The band gap across crystals that contain silicon and the search for a chosen value

Among 11 crystals that contain silicon, the search is for a crystal with a band gap of 5.368 eV, within 0.200 eV, and the candidates are taken one by one and calculated with r2SCAN using VASP.

The mean nearest-neighbour distance of each candidate, known from earlier calculations, is listed in the following table.

```
candidate     structure  mean nearest-neighbour distance (Å)
Si3Ge3N8             C2                                1.760
Co2Ni2RuSi10       I4mm                                2.308
NiIrSi2          Pmn2_1                                2.351
Si2GeO6            C222                                1.623
CdSiO3              R-3                                1.868
Ga4Si2SeS           I-4                                2.406
Ca3SiS             P3m1                                2.892
W3Si4Ge2             Cm                                2.603
Si6GeSn             R3m                                2.406
Sc2Si2O7           C2/m                                1.710
SiGe5C4              Cm                                2.004
```

Among crystals that contain silicon, a larger mean nearest-neighbour distance has mostly gone together with a smaller band gap in earlier results, which provides a guide for the search.

For the first candidate, Co2Ni2RuSi10, the result is 0.000 eV. The result lies below the target, so the next candidate should have a smaller mean nearest-neighbour distance. This is Si2GeO6, whose mean nearest-neighbour distance is 1.623 Å, and it yields 5.358 eV. The search therefore ends with this crystal, which matches the target of 5.368 eV after two runs.